# Search for a chosen band gap among crystals of three elements

A band gap of 3.60 eV, within 0.10 eV, is sought among 17 crystals of three elements. Candidates are calculated one after another with G0W0@r2SCAN in VASP. All structures were first relaxed with r2SCAN+D3(BJ). The values were then calculated on these structures.

The mean atomic mass of each candidate is already known. It is listed below.

```
candidate  structure  mean atomic mass (u)
H2Se6C7          P-1                 37.33
WMo3S8          Imm2                 60.68
WMo3Se8         Imm2                 91.95
InBi3Se6         R3m                121.56
Sn4TeS7         P3m1                 68.91
Ga2TeSe          R3m                 86.50
BPS4            I222                 28.34
GeBiTe3        P-31m                132.88
InPS4           I222                 45.67
In2TeSe          R3m                109.05
Hf3SeS5           R3                 86.08
In2TeSe        P-3m1                109.05
Zr3SeS5           R3                 56.99
Ga2TeSe        P-3m1                 86.50
Sn3SeS5           R3                 66.16
AlIn7S8           Cm                 67.95
H10C15O2         P-1                  8.23
```

The search was guided by earlier results for crystals of three elements. In these, the band gap is mostly smaller where the mean atomic mass is higher. The search begins with WMo3S8, which gives 1.35 eV. The value is too low. The search moves to a lower mean atomic mass. H10C15O2, with 8.23 u, gives 3.59 eV. This is the crystal that was looked for. No further crystals were checked.